At which biaxial strain in the (0001) plane does the mean nearest-neighbour distance of Si3SnC4 (P3m1) reach 1.9303 Å, within 0.0006 Å? We answer this with PBE calculations in ABINIT 10.8.3. Calculations are available only at 0, +1, +2 and +3 %.

Starting at +1 % gives 1.9216 Å. Because stretching a crystal usually moves its atoms apart, a value that is too low points to +2 %. It gives 1.9259 Å. The last two results, joined by a straight line, meet the target near +3.0 %. At +3 %, the closest available setting, the value is 1.9300 Å. This satisfies the tolerance, and the search is complete after three runs.